The question here is at which share of Mg replaced by Zn the maximum zone-centre vibration frequency of MgO (rock salt) reaches 482.85 cm⁻¹, within 5.00 cm⁻¹. I answered it with PBE calculations in VASP. Keep in mind that we can run it at 0, 25, 50, 75 and 100 %, and at no other setting.

The first run was at 100 %, with a result of 433.85 cm⁻¹. Next comes 75 %, with a result of 455.98 cm⁻¹. The reason for this choice is that the first run, at an end of the available settings, gave a value that was too low, which leaves only one side open. Going by a straight line through the last two points, the target should be reached near 45 %. The nearest available setting, 50 %, gave 483.69 cm⁻¹. That meets the target within the tolerance, so there was no need to go further. In all, the search used three runs.

The runs described so far are listed below in the order they were made.

<table>
<tr><th>share replaced (%)</th><th>max. vibration at Γ (cm⁻¹)</th></tr>
<tr><td>100</td><td>433.85</td></tr>
<tr><td>75</td><td>455.98</td></tr>
<tr><td>50</td><td>483.69</td></tr>
</table>